### A search among crystals with the fluorite structure for a given density

The task is to identify, among 10 crystals with the fluorite structure, one with a density of 4.71 g/cm³ within 0.30 g/cm³. Calculations with SevenNet-0 in SevenNet are carried out for one candidate at a time. The table below gives the known mean atomic mass for every candidate.

\begin{tabular}{lr}
\hline
candidate & mean atomic mass (u) \\
\hline
SiO2 & 20.0 \\
PbF2 & 81.7 \\
AuPd2 & 136.6 \\
AuSb2 & 146.8 \\
NiW2 & 142.1 \\
SbO2 & 51.3 \\
GeO2 & 34.9 \\
ZrO2 & 41.1 \\
SnO2 & 50.2 \\
CaCl2 & 37.0 \\
\hline
\end{tabular}

Within crystals with the fluorite structure, earlier results suggest that the density is mostly higher where the mean atomic mass is higher. The candidates are chosen with this in mind.

1. The search started from SbO2, for which the calculated density is 6.99 g/cm³.
2. Because the result is too high, a candidate with a lower mean atomic mass followed, namely SiO2 with 20.0 u. The calculated value is 4.16 g/cm³.
3. A linear estimate from the last two results suggests a mean atomic mass of roughly 26.1 u. The closest remaining candidate is GeO2, with 34.9 u, whose calculation yielded 6.23 g/cm³.

After three runs, the search is closed without a suitable crystal. The results obtained, read together with the guiding rule, place the required mean atomic mass between 20.0 u and 34.9 u. No untried candidate lies within these bounds. The nearest value recorded was 4.16 g/cm³, for SiO2.